# Which of the crystals with the antifluorite structure has the wanted minimum direct gap

Here the question is which of 9 crystals with the antifluorite structure gives a minimum direct gap of 3.74 eV. A deviation of 0.06 eV is allowed. The minimum direct gap is calculated candidate by candidate, using G0W0@PBE in VASP 6.6.1. These calculations used fixed structures. They had been relaxed earlier with PBEsol. No calculation is needed for the mean atomic mass. It is known for every candidate, as listed.

| candidate | mean atomic mass (u) |
|---|---|
| Rb2Te | 100 |
| Li2Te | 47 |
| K2Se | 52 |
| Li2O | 10 |
| K2Te | 69 |
| Ca2Ge | 51 |
| Rb2Se | 83 |
| Na2Se | 42 |
| Li2Se | 31 |

The choice is guided by earlier results. In crystals with the antifluorite structure, the mean atomic mass and the minimum direct gap mostly move in opposite directions. A higher mean atomic mass points to a smaller minimum direct gap.

1. Start with Li2Se. The calculation gives 5.13 eV.
2. That is too high. So the next crystal should have a higher mean atomic mass. The choice is K2Se, with a mean atomic mass of 52 u. It gives 3.95 eV.
3. Too high. The next candidate needs a higher mean atomic mass. That is Rb2Se, at 83 u. Its result is 3.76 eV.

The search ends here. This crystal is the one sought.